Selection among crystals that contain gallium by band gap

Among 11 crystals that contain gallium, one with a band gap of 1.78 eV, within 0.06 eV, is sought. Calculations use r2SCAN in GPAW 26.7.0, one candidate per run. Structural relaxation was done separately, with PBE+D3(BJ), prior to these calculations. Known mean atomic mass for all candidates:

```
candidate           mean atomic mass (u)
Ga2TeSe (Cm)                       86.50
GaSBr (Pmmn)                       60.56
GaSe (P6_3/mmc)                    74.35
GaBPN (P-6m2)                      31.38
GaAuSeS (P3m1)                     94.43
Ga3InTe2Se2 (P3m1)                 92.14
GaTe (P-6m2)                       98.66
Ga4TeSeS2 (P3m1)                   68.70
Ga4SeS3 (P3m1)                     56.76
LiGaNCl (R3m)                      31.53
Ga4TeSe3 (P3m1)                    80.43
```

For crystals that contain gallium, earlier results show that those with a higher mean atomic mass mostly have a smaller band gap. The next candidate is chosen on this basis. The first candidate is LiGaNCl, with a band gap of 2.94 eV. The result is above the target, so the next candidate has a higher mean atomic mass: GaSBr, at 60.56 u. It gives 1.77 eV. This crystal satisfies the requirement, so no further candidates are checked. Total: two runs.